Task: among 8 crystals that contain sodium, find one with a Fermi velocity of 2.33 ×10⁵ m/s (tolerance 0.05 ×10⁵ m/s). Method: LDA, in GPAW, one candidate per run. All structures were first relaxed with PBEsol.

Known in advance, the mean atomic mass of every candidate:

```
candidate    structure  mean atomic mass (u)
NaCaO2          P4/mmm                 23.77
NaS        zinc blende                 27.52
NaCdO2            R-3m                 41.85
NaLiO2          P4/mmm                 15.48
NaVS2              R3m                 34.51
NaPbO2          P4/mmm                 65.55
NaCdO2          P4/mmm                 41.85
Na2AgN          P4/mmm                 41.96
```

Trend for crystals that contain sodium from earlier results: higher mean atomic mass, mostly higher Fermi velocity. The candidates are chosen accordingly.

1. Run 1, NaCdO2 (R-3m): 1.17 ×10⁵ m/s.
2. Since the last result is too low, the next candidate has a higher mean atomic mass: Na2AgN, at 41.96 u, giving 2.36 ×10⁵ m/s.

This crystal is the one sought, and the search ends.